The biaxial strain in the (001) plane needed for a target density in Li3AgH8N4 (I-4)

The question for this entry: at which biaxial strain in the (001) plane does the density of Li3AgH8N4 (I-4) reach 2.53 g/cm³, within 0.01 g/cm³? We answer it with PBEsol calculations in VASP 6.6.1. The setup allows runs at -3, -1.5, 0, +1.5 and +3 % and at nothing in between.

We start at -1.5 % and get 2.48 g/cm³. The current result is too low. It helps to recall that stretching a crystal usually lowers its density. Following that, we moved to -3 %, with a result of 2.53 g/cm³. That is within the tolerance, so the search ends here.